Goal: among 8 crystals that contain germanium, one with an effective hole mass of 1.252 mₑ, within 0.070 mₑ. Candidates run one by one with revPBE in SIESTA. Relaxation of the structures was done earlier, with PBEsol. The table gives the band gap of each candidate, taken from earlier calculations.

\begin{tabular}{lrr}
\hline
candidate & structure & band gap (eV) \\
\hline
ZnGeN2 & Pna2\_1 & 2.0 \\
Si3Ge3N8 & R-3m & 2.7 \\
ZrSi4GeN8 & F-43m & 3.0 \\
ScInSiGeO7 & P1 & 3.5 \\
Ge3Sn3N8 & R-3m & 0.6 \\
Y2SiGeO7 & Cm & 4.7 \\
Si6GeC7 & R3m & 1.5 \\
GeSe2 & I-42d & 1.6 \\
\hline
\end{tabular}

For crystals that contain germanium, earlier results link a larger band gap mostly to a larger effective hole mass, which guides the next choice. Start with Si6GeC7. Its effective hole mass is 0.627 mₑ. The result is too low, so Si3Ge3N8 (R-3m) follows, its band gap larger at 2.7 eV. Result 0.811 mₑ. That is too low, so the next candidate has a larger band gap: ScInSiGeO7, with 3.5 eV. It gives 2.304 mₑ. Linear estimate from the last two results: band gap about 2.9 eV. Closest remaining is ZrSi4GeN8, at 3.0 eV, giving 1.422 mₑ. The search stops here. Judging by the results so far and the rule that guided the search, the wanted crystal has a band gap between 2.7 eV and 3.0 eV. None of the candidates not yet tried is in that range. The closest so far is ZrSi4GeN8, with 1.422 mₑ.